Goal: a density of 3.4 g/cm³, within 0.2 g/cm³, among 11 crystals that contain scandium. Method: PET-OMat-S in UPET, applied to one candidate after another.

The candidates and their known mean atomic mass:

| candidate | structure | mean atomic mass (u) |
|---|---|---|
| ScIn4BAs5N | P3m1 | 75 |
| Rb3ScCl6 | Fm-3m | 51 |
| ScAl3N4 | P-43m | 23 |
| ScIn4SbAs5N | P3m1 | 85 |
| LuScAl4O8 | C2/m | 33 |
| MgSc2C2 | P-6m2 | 28 |
| ScPdSb | half-Heusler | 91 |
| ScWC2 | P6_3/mmc | 63 |
| Sc2NbVGa4Sb4 | C222 | 83 |
| ScB3N4 | P-43m | 17 |
| Y3Sc2AlN6 | P2/m | 39 |

We know something from earlier results. In crystals that contain scandium, the density is mostly higher when the mean atomic mass is higher. The search uses this. Starting with ScPdSb, we obtain 7.0 g/cm³. We are above the target. We pick a crystal with a lower mean atomic mass. That is Y3Sc2AlN6, with 39 u, and it gives 5.1 g/cm³. Above the target, so we move to a lower mean atomic mass. ScB3N4 (17 u) yields 3.5 g/cm³. The target was 3.4 g/cm³. This crystal meets it, so the search stops here.